This section describes a search for the strain along [010] under uniaxial stress that brings the Fermi velocity of Fe2CoNi (Pmmm) to 3.55 ×10⁵ m/s, with a tolerance of 0.01 ×10⁵ m/s. All runs use LAK in VASP 6.6.1. These calculations were performed on structures that had already been relaxed at the PBEsol level. Runs are possible at the following settings only: -1, -0.5, 0 and +0.5 %.

The search is started at 0 %, where 3.50 ×10⁵ m/s is found.

With the value too low and the direction unknown, the next run is placed at −1 %, where 3.36 ×10⁵ m/s is found.

A linear estimate places the target at about +0.36 %. Since +0.5 % is the nearest setting available, the next run is made there, with a result of 3.55 ×10⁵ m/s.

This is within the tolerance around the target of 3.55 ×10⁵ m/s, and the search is ended after three runs.